### Searching crystals that contain chlorine for a target band gap

This part of the data set looks for a crystal among 14 crystals that contain chlorine whose band gap is 2.5 eV, to within 0.1 eV. Candidates are calculated one after the other with PBE in VASP.

Earlier calculations give the formation energy of each candidate, and these values are listed in the following table.

| candidate | structure | formation energy (eV/atom) |
|---|---|---|
| Cs2TiCl6 | Fm-3m | −1.886 |
| CsKSnCl6 | F-43m | −1.514 |
| Li4AgCl5 | R-3m | −1.552 |
| Sr2Cl2O | Cmmm | −2.460 |
| NaCl | NiAs type | −1.774 |
| Cs2CoNiCl6 | P-3m1 | −1.235 |
| Pb2BrClF2 | P4mm | −1.764 |
| Cd3HgSb4S8Cl4 | Pm | −0.520 |
| SrAgSeCl | P4/nmm | −1.414 |
| Na4Br3Cl | Pm-3m | −1.687 |
| KTlCl2 | P-3m1 | −1.489 |
| Ba4HCl4F3 | I-42m | −2.846 |
| Zn2GeP2Cl2 | C2 | −0.309 |
| Li5AuCl6 | R3 | −1.534 |

The choice of candidates followed a trend seen in earlier results for crystals that contain chlorine, where a higher formation energy mostly comes with a smaller band gap.

The search begins with Ba4HCl4F3, and the calculation gives 4.3 eV.

Being above the target, this calls for a higher formation energy. The next candidate is therefore NaCl, whose formation energy of −1.774 eV/atom leads to 4.4 eV.

The result for NaCl moved away from the target, against the rule of thumb, which shows that the formation energy is not all that matters. The search continues from here. Since the value lies above the target, the search moves to a higher formation energy and takes Cs2CoNiCl6 (−1.235 eV/atom), which yields 0.6 eV.

From a straight line through the previous two points, the target should correspond to a formation energy of about −1.504 eV/atom. The candidate nearest to this is CsKSnCl6, with −1.514 eV/atom, which gives 2.5 eV.

That result matches the target of 2.5 eV, so this crystal is the one that was sought.